This part searches for a value of the biaxial strain in the (0001) plane that brings the in-plane stress of Ru (hcp) to 10.331 GPa. Results within 1.000 GPa count as a match. The method is PBEsol, and the program is CP2K. The set of possible settings is -1.6, -0.8, +0.8 and +1.6 %, and no others can be run.

At -0.8 %, the first run gives -6.008 GPa. So far the result is too low. Since more stretching needs more tensile stress, the next setting should be +0.8 %. The run with +0.8 % gives 5.420 GPa. Following a straight line through the last two points, the target lies near +1.49 %. The next run is therefore at +1.6 %. It gives 10.332 GPa. This result is within the tolerance of the target. The search ends here.